## Finding the share of Se replaced by S that gives BiSbTeSe2 (P2/m) a chosen band gap

For BiSbTeSe2 (P2/m), the band gap should reach 0.72 eV, within 0.02 eV. The share of Se replaced by S needed is found with PBE+D3(BJ) in GPAW. Calculations are available only at 0, 25, 50, 75 and 100 %.

The first result, at 0 %, is 0.31 eV. Too low at the end of the range: the first run leaves only one side to search. Running 50 % next gives 0.58 eV.

The last two runs, joined by a straight line, point to about 76 %. At 75 %, the nearest available setting, the value is 0.73 eV. This is within the tolerance, so the search ends after three runs.

For reference, the runs are listed below in the order they were made.

```
share replaced (%)  band gap (eV)
0                            0.31
50                           0.58
75                           0.73
```